Finding a crystal with the required longitudinal speed of sound among crystals of three elements

Find which of 10 crystals of three elements has a longitudinal speed of sound within 0.20 km/s of 7.48 km/s. Each candidate is calculated in turn, using PBE in the unnamed plane-wave code.

The candidates are listed below with their mean atomic mass, which is known beforehand.

| candidate | structure | mean atomic mass (u) |
|---|---|---|
| LiAuTe | Fddd | 110.5 |
| La4BiSb3 | Pm-3m | 141.2 |
| TaNbN2 | P-6m2 | 75.5 |
| ScGaO3 | R32 | 32.5 |
| LiReO4 | Fd-3m | 42.9 |
| SrLa2O4 | Cmcm | 61.3 |
| Ga2HgS4 | P-42m | 66.9 |
| Al3GaO6 | R-3 | 24.7 |
| TiNbSi2 | Pmmm | 49.2 |
| BaBe3O4 | P-62c | 28.5 |

Earlier results for crystals of three elements show that those with a higher mean atomic mass mostly have a lower longitudinal speed of sound. This guides the choice. First, La4BiSb3: 3.65 km/s. Too low. We therefore take TaNbN2, whose mean atomic mass is lower (75.5 u), and obtain 7.17 km/s. Linearly, the target corresponds to a mean atomic mass of about 69.7 u. Among the remaining crystals, Ga2HgS4, with 66.9 u, is nearest. It gives 3.91 km/s. The result for Ga2HgS4 moved away from the target, against the rule of thumb, so the mean atomic mass is not all that counts. The search continues. Since the value falls short of the target, we choose a lower mean atomic mass: Al3GaO6 (24.7 u), which gives 8.79 km/s. The linear estimate for the mean atomic mass is about 36.0 u. The nearest candidate left is ScGaO3 (32.5 u), giving 7.65 km/s. The result agrees with the target of 7.48 km/s within the tolerance, so this is the crystal sought.